# Finding a crystal with a given elastic constant C44 among crystals of space group P4/mmm

The candidates are 11 crystals of space group P4/mmm. The goal is an elastic constant C44 of 122.4 GPa, within 4.0 GPa. We calculate the elastic constant C44 of one candidate after another, with PET-MAD-S 1.6 in UPET. Each candidate has a known mean nearest-neighbour distance from earlier calculations. See the table.

```
candidate,mean nearest-neighbour distance (Å)
TaVAl6,2.6820
Zn4Sb2S,2.6528
W3MoS12,2.3249
CdSnSeS,2.8567
CaMg2Pb,3.2281
Al2PN,2.2889
Al5InN6,1.9860
Ca2SnPCl3,2.8025
Cs3K2Cl5,3.4275
Ge2TeSe,2.9072
InPt6As,2.7922
```

Earlier results for crystals of space group P4/mmm show that a larger mean nearest-neighbour distance mostly goes with a lower elastic constant C44. We use this to choose.

1. The calculation for Al5InN6 comes first. It gives an elastic constant C44 of 232.1 GPa.
2. Above the target. The next candidate, TaVAl6, has a larger mean nearest-neighbour distance of 2.6820 Å. It gives 103.7 GPa.
3. A straight line through the last two results puts the target at a mean nearest-neighbour distance of about 2.5806 Å. Of those left, Zn4Sb2S comes nearest, with 2.6528 Å. It gives 24.1 GPa.
4. The result for Zn4Sb2S moved away from the target. This goes against the rule of thumb. So the mean nearest-neighbour distance is not all that counts. The search goes on. Since the result is too low, the next candidate has a smaller mean nearest-neighbour distance. Al2PN, with 2.2889 Å, gives 121.1 GPa.

So this is the crystal we wanted. It meets 122.4 GPa.